## Matching a wanted longitudinal speed of sound among crystals of three elements

One by one, 11 crystals of three elements can be calculated with SevenNet-0+D3(BJ) in SevenNet. The question is which of them has a longitudinal speed of sound of 2.5 km/s, within 0.2 km/s.

The following table lists the mean nearest-neighbour distance of the candidates, known from earlier calculations.

| candidate | mean nearest-neighbour distance (Å) |
|---|---|
| CsRbS (P4/nmm) | 3.273 |
| GaCuS2 (Amm2) | 2.269 |
| HfPdGe (half-Heusler) | 2.627 |
| HfGeO4 (Cmmm) | 1.940 |
| In2Pb2O5 (Ima2) | 2.181 |
| BaLiCl3 (cubic perovskite) | 2.632 |
| TaBi3O7 (P-1) | 2.106 |
| ZrCdO3 (R3c) | 2.110 |
| Mg5SeS4 (Imm2) | 2.447 |
| ZnHg2Se3 (C2) | 2.518 |
| ScTaO4 (P2_1) | 2.028 |

Earlier results for crystals of three elements show that those with a larger mean nearest-neighbour distance mostly have a lower longitudinal speed of sound. This guides the choice of the next candidate.

1. For BaLiCl3, the first candidate, the result is 4.2 km/s.
2. The result is too high. Aiming lower, we pick a candidate with a larger mean nearest-neighbour distance, namely CsRbS with 3.273 Å, and obtain 2.5 km/s.

This time the value, 2.5 km/s for CsRbS, lies within tolerance, so the search stops after two runs.